### The share of In replaced by Au that brings In2O3 (R-3c) to a chosen lattice parameter a

This search looks for the share of In replaced by Au that gives In2O3 (R-3c) a lattice parameter a of 5.5012 Å, within 0.0010 Å. Each run is a calculation with r2SCAN+D4 in the unnamed code. The calculations could be run only at 0, 3.57, 6.25 and 25 %.

A first run at 6.25 % returns 5.5042 Å. The value is too high. One run cannot tell us the direction, so we try 3.57 % next. The result is 5.5012 Å. This meets the target closely enough, and the search ends.